Which of 8 films with (100) faces has a band gap of 2.6 eV, within 0.1 eV? To find out, I calculated the band gap of the candidates one at a time with r2SCAN in the unnamed code.

The following table gives the mean nearest-neighbour distance of the candidates, taken from earlier calculations.

| candidate | crystal structure | film | mean nearest-neighbour distance (Å) |
|---|---|---|---|
| YSc2In2N5(100) | C2/m | 9.4 Å | 2.1730 |
| SrCaTi2O6(100) | I-42m | 8.1 Å | 1.9840 |
| CdSn2O3(100) | C2/m | 13.7 Å | 2.1309 |
| KAlF4(100) | – | 7 Å, F at the surface | 1.8444 |
| Mg2SnO4(100) | Pbam | 5.2 Å | 1.9491 |
| LuNi2Ge2(100) | I4/mmm | 6.0 Å | 2.4078 |
| BaPt4Si4(100) | I4/m | 16.9 Å | 2.4782 |
| Cd4HgTe4Se(100) | Imm2 | 6.8 Å | 2.7289 |

In earlier results for films with (100) faces, the mean nearest-neighbour distances and band gaps mostly move in opposite directions, a larger mean nearest-neighbour distance going with a smaller band gap. I used this when choosing among the candidates.

1. I began with KAlF4(100), whose band gap came out as 7.5 eV.
2. That is too high, so I took a crystal with a larger mean nearest-neighbour distance next: LuNi2Ge2(100), with a mean nearest-neighbour distance of 2.4078 Å. It gave 0.0 eV.
3. From a linear estimate through the last two results, a mean nearest-neighbour distance of about 2.2125 Å would be needed. The nearest candidate left was YSc2In2N5(100), at 2.1730 Å, giving 0.0 eV.
4. This value is too low. A smaller mean nearest-neighbour distance was called for, so I chose Mg2SnO4(100), at 1.9491 Å, which gave 2.6 eV.

That result identifies the crystal I was looking for, and no further candidates were examined.